Which of 14 crystals that contain phosphorus has a band gap of 1.31 eV, within 0.07 eV? Calculations in GPAW 26.7.0 with HSE06@PBE answer this, one candidate after another. The geometries come from an earlier relaxation with PBE, a separate method.

The table below lists the mean atomic mass of each candidate. These values are already known.

```
candidate    structure  mean atomic mass (u)
Al5InP6           P31m                    36
Li2NbPO6            R3                    23
Ga3InAsP3           Cm                    61
AlIn3As2P2        Pmm2                    73
Ga2InP3           P3m1                    58
AlGaIn2As3P       Pmm2                    73
BaMg2P2          P-3m1                    50
In6AsP5           C222                    77
OsAsP           Pmn2_1                    99
La2ZnP2Te        P-6m2                    89
AlGa5As2P4        P3m1                    54
KGe2BiP4           I-4                    65
GaAlP2            Ima2                    40
Al2In2AsP3        Pmm2                    56
```

For crystals that contain phosphorus, earlier results link mean atomic mass and band gap. When the mean atomic mass is higher, the band gap is mostly smaller. This guides the search. Li2NbPO6 is the first candidate. It gives a band gap of 5.12 eV. The value is too high. We therefore choose a crystal with a higher mean atomic mass. That crystal is La2ZnP2Te, with 89 u. It gives 1.87 eV. The value lies above the target. So the next candidate should have a higher mean atomic mass. We take OsAsP, whose mean atomic mass is 99 u. The result is 1.32 eV. This crystal meets the target within the tolerance. No further candidates are needed.